### Finding the pressure that gives TiAl (P4/mmm) a chosen Fermi velocity

Task: find the pressure that gives TiAl (P4/mmm) a Fermi velocity of 3.71 ×10⁵ m/s, within 0.01 ×10⁵ m/s. The answer comes from PBE calculations done in CP2K. The available settings are 0, 2, 4, 6 and 8 GPa, and no others can be run.

The search starts at 0 GPa. The result is 3.68 ×10⁵ m/s. The result of the first run, taken at an end of the available settings, is too low. This leaves the settings on one side only. With 4 GPa, the calculation gives 3.75 ×10⁵ m/s. By a linear estimate from the last two runs, the target lies at about 1.7 GPa. The next run uses the nearest setting, 2 GPa, and gives 3.71 ×10⁵ m/s. That lies within the tolerance around the target of 3.71 ×10⁵ m/s. The search stops here.